**Finding the strain along [100] under uniaxial stress that gives Sr2ZrRuO6 (C2/m) the wanted volume per atom**

The question is at which strain along [100] under uniaxial stress the volume per atom of Sr2ZrRuO6 (C2/m) reaches 13.56 Å³, within 0.01 Å³. I answered it with MACE-MPA-0 calculations in MACE 0.3.16. At the moment the only settings I can compute are -1.5, -0.75, 0, +0.75 and +1.5 %.

Starting at 0 %, I got 13.48 Å³. The current value is too low. The relevant fact here is that stretching a crystal usually gives it more volume. Following it, the next setting is +0.75 %. That run gives 13.52 Å³.

Drawing a straight line through the last two points puts the target near +1.50 %. The nearest setting I can use is +1.5 %. It gives 13.55 Å³. That is within the tolerance, so the search stops here.